The strain along [100] under uniaxial stress required for a target uniaxial stress of KFe2As2 (I4/mmm)

The uniaxial stress of KFe2As2 (I4/mmm) should reach −0.27 GPa, within 0.06 GPa. The strain along [100] under uniaxial stress needed for this is found from SevenNet-0 calculations in SevenNet 0.13.0. Calculations are available only at the following settings: -1, -0.5, +0.5 and +1 %.

Starting at −1 %, the value comes out as −0.51 GPa. Because more stretching needs more tensile stress and the value so far is too low, −0.5 % is the setting to try next. It gives −0.25 GPa. The target of −0.27 GPa is thus met within the tolerance, and the search stops here.